Lattice parameter a of MgSe (wurtzite) as a function of share of Se replaced by S

To locate the share of Se replaced by S that brings the lattice parameter a of MgSe (wurtzite) to 4.223 Å (tolerance 0.001 Å), we carried out a series of HSE06 calculations with the unnamed code. Calculations are available only at the following settings: 0, 2.78, 4.17 and 6.25 %.

An initial calculation at 0 % yields 4.229 Å. The first run used the extreme setting and returned a value that was too high. This left settings on a single side of it, of which 2.78 % was tried next. The result was 4.223 Å. With the target of 4.223 Å reproduced within the tolerance, the search is complete.